The task: find the biaxial strain in the (100) plane that gives TiNbSi2Ge2 (C2) an in-plane stress of 3.368 GPa, within 0.500 GPa. We calculate with PBE in GPAW 26.7.0. We can run the calculation only at -1.6, -0.8, +0.8 and +1.6 %.

The search starts at -0.8 %, with a result of -2.725 GPa.
Physics points the way here: more stretching needs more tensile stress. With the value too low, we pick +1.6 %. The result is 4.856 GPa.
A straight line through the last two runs reaches the target at about +1.13 %. The nearest available setting is +0.8 %. It gives 2.526 GPa.
The target of 3.368 GPa sits between the results of +0.8 % and +1.6 %, two adjacent settings. Neither is close enough. So the search stops here. The nearer one is +0.8 %, which gives 2.526 GPa. A straight line between them meets the target at about +1.09 %.